Our target is an effective hole mass of 0.878 mₑ, with a tolerance of 0.060 mₑ. The candidates are 8 crystals of space group P4/mmm. We compute their effective hole masses one by one with PBE in VASP.

Earlier calculations give the band gap of each candidate. The table below lists these values.

\begin{tabular}{lr}
\hline
candidate & band gap (eV) \\
\hline
YAlN2 & 0.3 \\
Rb2SnPbI6 & 0.8 \\
La3ScAl2O9 & 3.0 \\
Ba4Hf5PbO15 & 3.3 \\
NaMg2Ta3O10 & 1.5 \\
KYZr2O6 & 2.7 \\
Cs2SnPbI6 & 0.9 \\
K2SnPbI6 & 0.8 \\
\hline
\end{tabular}

Among crystals of space group P4/mmm, a larger band gap mostly goes with a larger effective hole mass. This is known from earlier results. It helps us choose the next candidate.

The search begins with Rb2SnPbI6, which gives 0.092 mₑ.

That value is too low. A larger band gap should help, so we try NaMg2Ta3O10 (1.5 eV). The result is 1.764 mₑ.

A linear estimate from the last two results suggests a band gap of about 1.1 eV. Among those left, Cs2SnPbI6 is nearest, at 0.9 eV. Its result is 0.098 mₑ.

The results so far, together with the rule that guided the search, place the wanted crystal at a band gap between 0.9 eV and 1.5 eV. None of the untried candidates has a band gap in that range. The closest result was that of Cs2SnPbI6, at 0.098 mₑ. The search therefore ends here without a match.